We look for the biaxial strain in the (100) plane at which SiO2 (I-42d) has a density of 2.287 g/cm³, within 0.010 g/cm³, using PET-MAD-S 1.6 calculations in UPET. Calculations are available only at the following settings: -2.4, -1.2, 0, +1.2 and +2.4 %.

The first run, at 0 %, gives 2.229 g/cm³.

So far the result is too low. It is known that stretching a crystal usually lowers its density. The search therefore continues with -2.4 % and obtains 2.348 g/cm³.

The linear estimate from the last two runs is about -1.2 %. We take -1.2 %, the nearest setting available, and obtain 2.287 g/cm³.

This lies within the tolerance of the target, so the search ends after three runs.

The runs described above are gathered here, with the earliest first.

```json
[
  {"strain (%)": 0, "density (g/cm³)": 2.229},
  {"strain (%)": -2.4, "density (g/cm³)": 2.348},
  {"strain (%)": -1.2, "density (g/cm³)": 2.287}
]
```